## Finding a crystal with a chosen minimum direct gap among crystals that contain zirconium

Among 14 crystals that contain zirconium, we search for one with a minimum direct gap of 3.6 eV within 0.2 eV, calculating each candidate separately with PBEsol in GPAW. The table below lists the volume per atom of every candidate, taken from earlier calculations.

| candidate | structure | volume per atom (Å³) |
|---|---|---|
| ZrHf2O6 | P-3m1 | 10.726 |
| ZrSn3S8 | R-3m | 23.043 |
| ZrO2 | rutile | 12.633 |
| Ba3ZrTi2O9 | P4/mmm | 13.317 |
| ZrTiGe2O6 | R3m | 13.060 |
| ZrHfC2O8 | I-4m2 | 9.240 |
| ZrSnO3 | cubic perovskite | 13.995 |
| ZrMnO3 | R-3 | 11.974 |
| Zr2Co2SbP | R3m | 16.580 |
| SrZrSeO2 | P4/mmm | 18.555 |
| ZrHfSn2O8 | P422 | 11.111 |
| ZrCdO3 | R3c | 12.772 |
| Zr2HfPb3S9 | Cmmm | 24.545 |
| ZrSiO4 | P6_3mc | 23.381 |

Among crystals that contain zirconium, a larger volume per atom has mostly come with a smaller minimum direct gap in earlier results. The search used this to decide which candidate to try. For the first candidate, ZrTiGe2O6, the result is 2.6 eV. Because this is too low, we move to a smaller volume per atom and calculate ZrHfC2O8, whose volume per atom is 9.240 Å³. This gives 4.6 eV. From a straight line through the last two results, the target should lie at a volume per atom of about 11.150 Å³. ZrHfSn2O8, at 11.111 Å³, is the nearest of those left and gives 3.0 eV. A straight line through the last two results puts the target at a volume per atom of about 10.409 Å³. Of the remaining candidates, ZrHf2O6 comes nearest (10.726 Å³), and it gives 3.7 eV. This is within the tolerance, and the search ended after four runs with this crystal.